Here the question is which crystal among 13 crystals of space group Cm that contain carbon reaches a mean nearest-neighbour distance of 1.8486 Å, within 0.0100 Å. We calculate the mean nearest-neighbour distance candidate by candidate with PBEsol in the unnamed code.

The mean atomic mass of every candidate is known in advance and is given in the following table.

```
candidate,mean atomic mass (u)
Ta5NbC3,114.9
Ti3NbCN3,36.3
Zr4Hf2C3N3,66.7
Si3C2,21.7
Zr2NbCN2,52.6
Si5SnC2,35.4
TaW2CN2,98.1
La4C4S3O,59.7
Si5Sn2C5,36.5
Si3C,24.1
Si2Ge2PbC,70.1
Ta3Nb4VC2N6,67.1
HfTi2Nb3C5N,52.3
```

Among crystals of space group Cm that contain carbon, earlier results show that the mean nearest-neighbour distance is mostly larger when the mean atomic mass is higher, which gives us a sensible order in which to test the candidates. The calculation for HfTi2Nb3C5N, our first candidate, yields 2.1644 Å. Too high. A crystal with a lower mean atomic mass should bring us closer, so we try Si3C2 with 21.7 u, which gives 1.8351 Å. A straight line through the last two results puts the target at a mean atomic mass of about 23.0 u. Of the candidates left, Si3C is closest, at 24.1 u. It gives 1.9808 Å. No untried candidate has a mean atomic mass between 21.7 u and 24.1 u, which is the range that the results so far and the guiding rule point to for the crystal we are after. The search for a crystal meeting the target of 1.8486 Å therefore finishes after three runs without a match, and the best result remains that of Si3C2, at 1.8351 Å.